This search covers 9 crystals that contain zirconium. The target is a minimum direct gap of 6.069 eV, within 0.080 eV. We run HSE06 in the unnamed plane-wave code for one candidate at a time. We did not relax the structures with the same method. The relaxation was done before, with LDA.

Below is the mean atomic mass of each candidate. These values are already known.

| candidate | mean atomic mass (u) |
|---|---|
| SrCaZrTiO6 (P-42c) | 36.3 |
| KLaZr2O6 (I-42m) | 45.6 |
| ZrTiO4 (I-4m2) | 33.8 |
| ZrTi3O8 (Cmmm) | 30.2 |
| ZrHfO4 (P-4m2) | 55.6 |
| SrCaZrTiO6 (I-4) | 36.3 |
| ZrSiGe2O8 (C2/m) | 32.7 |
| ZrSiC2 (P6_3mc) | 35.8 |
| ZrO2 (P4_2/nmc) | 41.1 |

For crystals that contain zirconium, earlier results show that a higher mean atomic mass mostly goes with a larger minimum direct gap. We use this to pick the next candidate.

For ZrSiGe2O8, the first candidate, the minimum direct gap is 4.373 eV.

This falls short. We try ZrO2, with a higher mean atomic mass of 41.1 u. It gives 5.847 eV.

The result is too low. Next comes a crystal with a higher mean atomic mass. We take KLaZr2O6 (45.6 u) and get 5.449 eV.

For KLaZr2O6, the value went the wrong way. The rule of thumb does not hold here. The mean atomic mass is not the only factor. The search goes on. We are too low, which points to a crystal with a higher mean atomic mass. With 55.6 u, ZrHfO4 fits, and it gives 6.125 eV.

This matches the target of 6.069 eV. The search ends here.